Using LDA in GPAW 26.7.0, we calculate the minimum direct gap of 11 crystals of space group Imm2 that contain arsenic one at a time until one comes to 0.62 eV, within 0.04 eV.

Before starting, we gather the mean nearest-neighbour distances of the candidates from earlier calculations, as shown in the table below.

```
candidate   mean nearest-neighbour distance (Å)
Ga5As4P                                    2.41
Ga3SbAsP                                   2.44
Al3SbAsP                                   2.45
Ga3AsP2                                    2.37
AlGa2SbAs2                                 2.48
Al2InSb2As                                 2.58
Al2BAs3                                    2.20
Al2InAsP2                                  2.40
AlIn2As3                                   2.49
Al3AsP2                                    2.37
Al2GaAs3                                   2.44
```

For crystals of space group Imm2 that contain arsenic, earlier results suggest that the minimum direct gap is mostly smaller where the mean nearest-neighbour distance is larger. We let this guide the search.

For the first candidate, Al2InAsP2, the calculation gives 1.40 eV.

The value is too high. Al2InSb2As has a larger mean nearest-neighbour distance, namely 2.58 Å, so it comes next, giving 0.60 eV.

So Al2InSb2As is the crystal we were looking for, with 0.60 eV, found after two runs.